We determine the share of Ti replaced by Mg for which the lattice parameter c of Ti6AlGaC2 (P4/mmm) comes to 8.337 Å, within 0.008 Å, by a sequence of calculations with MACE-MPA-0 in MACE. At settings other than 0, 4.17, 8.33 and 16.67 %, no runs could be done.

Starting at 4.17 %, one obtains 8.308 Å. The result falls short of the target, and one run alone does not show which way the setting should change. A second run at 16.67 % gives 8.439 Å. A linear estimate from the last two results places the target near 6.9 %. The run is made at 8.33 %, the closest available setting, and yields 8.332 Å. Since this value satisfies the tolerance, the search terminates after three runs.